The aim is to find, by calculation with PBEsol in VASP, the pressure for which the density of NiWSi (Amm2) equals 12.277 g/cm³ within 0.030 g/cm³. Calculations are available at 0, 3, 6 and 12 GPa and at no other settings.

The search opens with a run at 6 GPa, which gives 12.559 g/cm³. The value so far is too high. Since pressure raises the density, the next setting is 3 GPa, which gives 12.430 g/cm³. Fitting a straight line to the last two runs gives an estimate of about -0.6 GPa for the target. With 0 GPa as the nearest available setting, the result is 12.296 g/cm³. This lies within the tolerance of the target, and the search ends after three runs.